For W3MoTe2Se6 (P3m1), we look for the biaxial strain in the (0001) plane at which the volume per atom equals 21.784 Å³ to within 0.050 Å³. Each run uses MACE-MPA-0+D3(BJ) in MACE 0.3.16. Only the settings -1.5, -0.75, 0, +0.75 and +1.5 % can be computed, and the search is restricted to them.

A first run at +1.5 % yields 22.003 Å³. The current result is too high, and stretching a crystal usually gives it more volume. The search accordingly continues with +0.75 % and obtains 21.776 Å³. With this, the target is met and the search is complete.